# Screening crystals of space group Cmmm for a target Debye temperature

In this section, 15 crystals of space group Cmmm were searched for one with a Debye temperature of 352.63 K to within 6.00 K. The runs were made one after another with EAM in LAMMPS.

Earlier calculations had already given the mean nearest-neighbour distance for every candidate. These values are collected below.

```
candidate	mean nearest-neighbour distance (Å)
NiCu9Pt2	2.5229
Ti3TaW4	2.7426
CuPd3	2.7120
Fe2Ni9Pt	2.4736
Fe4Co3Pd	2.4660
TaMo	2.7795
CoCu	2.4766
AgPd3	2.7715
ZrTaMo	2.8181
Fe2PdPt	2.6237
Ta5Mo	2.8155
AuPd3	2.7841
FeCoNi2	2.4991
Fe2CoNi	2.5144
FeCo5Pt6	2.6143
```

For crystals of space group Cmmm, earlier work had found that the Debye temperature tended to be lower when the mean nearest-neighbour distance was larger. This served as a guide in choosing candidates.

The first crystal calculated was Ta5Mo. Its Debye temperature came out at 278.19 K. Too low a value led to Fe2PdPt, whose mean nearest-neighbour distance of 2.6237 Å was smaller. The calculation gave 299.19 K. The result fell short of the target, and a candidate with a smaller mean nearest-neighbour distance was chosen, Fe2Ni9Pt at 2.4736 Å. This gave 394.32 K. A straight line through the two most recent results met the target at a mean nearest-neighbour distance of about 2.5394 Å. Since NiCu9Pt2 came nearest with 2.5229 Å, it was taken next and gave 321.03 K. By a linear estimate through the last two results, the target lay at a mean nearest-neighbour distance of about 2.5016 Å. Of those not yet calculated, FeCoNi2, at 2.4991 Å, came closest. It gave 410.22 K. A linear estimate from the last two results placed the target near a mean nearest-neighbour distance of 2.5145 Å. The closest remaining candidate was Fe2CoNi, with 2.5144 Å, which gave 350.47 K. It was thus the crystal that had been looked for, with a result matching the target of 352.63 K.